## Finding the biaxial strain in the (001) plane that gives Mg3CdO4 (Pm-3m) the required volume per atom

The question is at which biaxial strain in the (001) plane the volume per atom of Mg3CdO4 (Pm-3m) reaches 10.86 Å³, within 0.03 Å³. We answer it with PET-OMat-S calculations in UPET. Only the settings -2, -1, 0, +1 and +2 % can be used here, so any value in between has to be judged from these runs.

Starting at 0 %, we obtain 10.99 Å³. The current value is too high, and stretching a crystal usually gives it more volume. This points to −2 % as the next setting. The run gives 10.75 Å³.

A linear estimate from the last two runs puts the target near −1.1 %. We run at −1 %, the closest available setting, and get 10.86 Å³. This falls inside the tolerance, so no further runs are needed. In total the search took three runs.